At which thickness of a film with (0001) faces does the electron affinity of Al2O3 (R-3c) come to 1.75 eV, within 0.01 eV? This was determined from PBEsol calculations performed in Quantum ESPRESSO 7.5. Runs are available at 6.5, 8.7, 10.8 and 13 Å and at no other settings.

We began at 13 Å, which yielded 1.72 eV.

An extreme setting was used for the first run, and its value fell short of the target. The remaining candidates therefore all lay to one side of it. Moving to 10.8 Å gave 1.75 eV. With this value inside the tolerance, the search was concluded.